The question is at which share of Ge replaced by Si the lattice parameter b of ZnGeN2 (P2_1/c) reaches 6.38 Å, within 0.01 Å. I answered it with PET-MAD-S 1.6 calculations in UPET. Runs are only possible at 0, 25, 50, 75 and 100 %, so I'll stick to those.

My first run was at 100 %, which gives 6.21 Å. A run at one limit of the range gave a value that is too low. The search can only move inward from there. Next comes 75 %, with a result of 6.25 Å. That step went the right way but not far enough, so I went further, to 50 %. It gives 6.29 Å. Right direction, not far enough. Going on to 0 % gives 6.39 Å. That meets the target within the tolerance, after four runs.